This search looks for the share of Mg replaced by Sb that gives Mg2PN3 (Cmc2_1) a lattice parameter a of 9.6955 Å, within 0.0030 Å. All runs use PET-OMat-S+D3(BJ) in UPET 0.3.1. Only a fixed set of settings is available for runs, namely 0, 6.25, 12.5 and 25 %.

Our first run is at 25 %, with a result of 9.8255 Å.
The first run already used the setting at one end of the range, and the result came out too high. That leaves only the settings on one side, so the next run uses 6.25 %, which gives 9.7032 Å.
We are closer but not yet there, so the next run goes further, to 0 %. It gives 9.6959 Å.
The target of 9.6955 Å is met within the tolerance, and the search ends here.